This search asks which of 15 crystals of space group P1 reaches a band gap of 2.831 eV, with a tolerance of 0.100 eV. The calculations use r2SCAN in VASP and treat the candidates one by one. The following table lists the candidates together with their mean atomic mass, which is already known.

```json
[
  {"candidate": "AlGa7In4As6P6", "mean atomic mass (u)": 67.1},
  {"candidate": "La9Pd2Pt4", "mean atomic mass (u)": 149.6},
  {"candidate": "Al3Ga2In3As2P6", "mean atomic mass (u)": 56.3},
  {"candidate": "ZnAg2HgAs2S6", "mean atomic mass (u)": 68.7},
  {"candidate": "In4As2PN", "mean atomic mass (u)": 81.8},
  {"candidate": "Zn5CdW2N8", "mean atomic mass (u)": 57.4},
  {"candidate": "Ba4Sn3PbS8", "mean atomic mass (u)": 85.6},
  {"candidate": "ZrZnCu2Se3S", "mean atomic mass (u)": 69.1},
  {"candidate": "ZnCdSn2As2P2", "mean atomic mass (u)": 78.4},
  {"candidate": "TaNb5O15", "mean atomic mass (u)": 42.2},
  {"candidate": "Mg3ZnCd4O8", "mean atomic mass (u)": 44.7},
  {"candidate": "GeO2", "mean atomic mass (u)": 34.9},
  {"candidate": "ZrW3O8", "mean atomic mass (u)": 64.2},
  {"candidate": "Mg7Zn2CdSe4S6", "mean atomic mass (u)": 46.1},
  {"candidate": "Zn4Si3GeN8", "mean atomic mass (u)": 33.2}
]
```

Earlier results for crystals of space group P1 show that those with a higher mean atomic mass mostly have a smaller band gap, and we can use this to guide our choice.

Our first choice is TaNb5O15. Its band gap turns out to be 3.060 eV. The result is too high. Following our rule, we turn to Mg7Zn2CdSe4S6, which has a higher mean atomic mass of 46.1 u, and obtain 2.764 eV. With this result we have found the crystal we were after, and no further calculations are needed. In total, the search for 2.831 eV took two runs.